The question is at which share of Si replaced by Sn the lattice parameter b of Si3Ge3N8 (C2) reaches 7.20 Å, within 0.03 Å. I answered it with PET-MAD-S 1.6 calculations in UPET 0.3.1. Only 0, 33.3, 66.7 and 100 % are available as settings for the runs, so intermediate values can't be checked directly.

Starting at 0 %, the result is 6.62 Å. Since the first run used an extreme setting and its value was too low, the search can only move one way from there. The next run, with 66.7 %, gave 6.89 Å.

That moved the right way but not far enough, so the next run is further on, at 100 %. It gives 7.19 Å. That's within the tolerance, so the search is done.